Which pressure gives BaCaHf2O6 (I-42m) a lattice parameter a of 5.72 Å? The tolerance is 0.01 Å. Runs with PW91 in SIESTA 5.4.2 settle this. Runs are available only at the following settings: 0, 1.5, 3 and 4.5 GPa.

The first run, at 0 GPa, gives 5.78 Å. It is known that pressure usually shortens the lattice parameters. The value reached so far is too high. The next run therefore uses 3 GPa. Its result is 5.74 Å. The last two runs define a straight line. It meets the target at about 4.5 GPa. At 4.5 GPa, the nearest setting, the value is 5.72 Å. The tolerance is met. The search is complete after three runs.